# Finding the biaxial strain in the (001) plane that gives GeO2 (rutile) the wanted density

For GeO2 (rutile), the density should come to 6.45 g/cm³, within 0.01 g/cm³, and the task is to find the biaxial strain in the (001) plane that does this. Calculations are made with rigid-ion Morse in LAMMPS 22 Jul 2025. The calculations can be set up at -3.6, -2.4, -1.2 and 0 %, and at no other settings.

The run at -1.2 % comes out at 6.26 g/cm³.

So far the result is too low. It is known that stretching a crystal usually lowers its density. That points to -2.4 % as the next setting, and it gives 6.36 g/cm³.

The straight line through the two latest points crosses the target at roughly -3.5 %. At -3.6 %, the nearest setting, the value is 6.46 g/cm³.

With this result inside the tolerance, the search is complete after three runs.